## Matching a target density of states near the Fermi level within films that contain carbon

Among 12 films that contain carbon, I look for one whose density of states near the Fermi level is 0.29 states/eV per atom within 0.02 states/eV per atom. Each candidate gets its own PBE calculation in VASP 6.6.1.

I list below the known mean nearest-neighbour distance of the candidates, as obtained in earlier calculations.

| candidate | crystal structure | film | mean nearest-neighbour distance (Å) |
|---|---|---|---|
| HfNbC2(110) | P4/mmm | 4.6 Å | 2.197 |
| Hf2NbC3(110) | – | 10 Å, Nb at the surface | 2.223 |
| ZrTa2C3(001) | – | 13 Å, Zr at the surface | 2.236 |
| Zr4Hf2C3N3(100) | C2/m | 9.8 Å | 2.199 |
| Hf2TiC3(110) | – | 10 Å, Ti at the surface | 2.179 |
| LuNi2B2C(100) | I4/mmm | 8.7 Å | 1.832 |
| Ta2Nb2CN3(11-20) | P3m1 | 4.5 Å | 2.101 |
| Ti2CN(110) | P4/mmm | 4.3 Å | 2.077 |
| TiMoC(11-20) | P3m1 | 7.5 Å | 2.056 |
| TaC(110) | – | 10 Å, Ta at the surface | 2.173 |
| Ti4CN(100) | Cmmm | 14.1 Å | 2.081 |
| Hf2CN(110) | P4/mmm | 9.2 Å | 2.218 |

The choice follows what earlier results show for films that contain carbon, namely that the density of states near the Fermi level tends to fall as the mean nearest-neighbour distance rises.

The first candidate is Ta2Nb2CN3(11-20), with a density of states near the Fermi level of 0.84 states/eV per atom. That is too high, so I take a crystal with a larger mean nearest-neighbour distance next: ZrTa2C3(001), whose mean nearest-neighbour distance is 2.236 Å. It gives 0.30 states/eV per atom. With this crystal the search is complete after two runs.